The task is to find the share of Cd replaced by Zn at which the volume per atom of Cd2TeSe (P3m1) reaches 28.75 Å³, within 0.30 Å³. Each run is a PBEsol calculation in the unnamed plane-wave code. Runs are available only at the following settings: 0, 33.3, 50, 83.3 and 100 %.

The search starts at 50 %, where the result is 27.93 Å³. With one result too low and no direction known, the next run goes to 83.3 %. It gives 26.00 Å³.

A straight line through the last two runs reaches the target at about 36 %. The nearest available setting is 33.3 %, which gives 28.93 Å³. That lies within the tolerance, which ends the search.